At what pressure does the maximum zone-centre phonon frequency without LO shift of SiGe (Cm) reach 478.8 cm⁻¹, within 0.5 cm⁻¹? Calculations with PBEsol in GPAW answer this. Only 0, 0.5, 1 and 1.5 GPa are open to calculation.

At 0 GPa, the result is 475.9 cm⁻¹. The value from the first run is too low. That run used an extreme setting, so every remaining setting lies on one side. We try 1 GPa next and get 482.4 cm⁻¹. A straight line through the last two results points to 0.45 GPa. The nearest setting we can use is 0.5 GPa. It gives 479.1 cm⁻¹. With 479.1 cm⁻¹, the run at 0.5 GPa meets the target of 478.8 cm⁻¹. In total, three runs were needed.